We want a crystal with an elastic constant C13 of 40.0 GPa, to within 2.0 GPa, from a list of 11 crystals that contain barium. The calculations, with PBEsol in VASP 6.6.1, go one candidate at a time. The starting point is the formation energy of each candidate, which earlier calculations have already supplied:

\begin{tabular}{lr}
\hline
candidate & formation energy (eV/atom) \\
\hline
Ba2ZrHfO6 (P4/mmm) & -3.4427 \\
BaLi2Ta2O7 (I4/mmm) & -2.8813 \\
BaCaZr2O6 (P4/mmm) & -3.3277 \\
BaNaVF6 (P312) & -3.2049 \\
BaAlGe (I4\_1md) & -0.4438 \\
BaSiF6 (R-3m) & -3.5826 \\
BaCd2Sb2 (P-3m1) & -0.5284 \\
Ba2SnS3 (P-3m1) & -1.5420 \\
BaPb2As2 (P-3m1) & -0.4248 \\
BaCdC2O6 (R-3m) & -1.8490 \\
Ba2TiSnO6 (P4/mmm) & -2.7596 \\
\hline
\end{tabular}

In earlier results for crystals that contain barium, the formation energy and the elastic constant C13 have mostly moved in opposite directions, so that a higher formation energy meant a lower elastic constant C13. The search follows this trend. Starting with BaPb2As2, we find an elastic constant C13 of 25.8 GPa. The last result lies below the target, which calls for a lower formation energy. The candidate Ba2SnS3, at −1.5420 eV/atom, yields 40.9 GPa. This result is within the tolerance, and so this crystal is the answer to the search.